### Finding the thickness of a hydrogen-capped film with (001) faces that gives Ge (diamond) a chosen minimum direct gap

Using PBEsol in GPAW, we look for the thickness of a hydrogen-capped film with (001) faces that brings the minimum direct gap of Ge (diamond) to 0.74 eV, within 0.06 eV. You may choose only among 5.8, 10.1, 14.4 and 18.7 Å, since no other settings can be run.

As a starting point, we take 10.1 Å. The result is 1.10 eV. That is too high. To find out which way to move, a second run at 5.8 Å is needed. It gives 1.84 eV. The last step went the wrong way. So the next run is on the other side, at 18.7 Å, and gives 0.59 eV. Since the results at 10.1 Å and 18.7 Å lie on either side of the target, we try 14.4 Å, which lies between them. This gives 0.77 eV. With this result close enough to 0.74 eV, the search ends after four runs.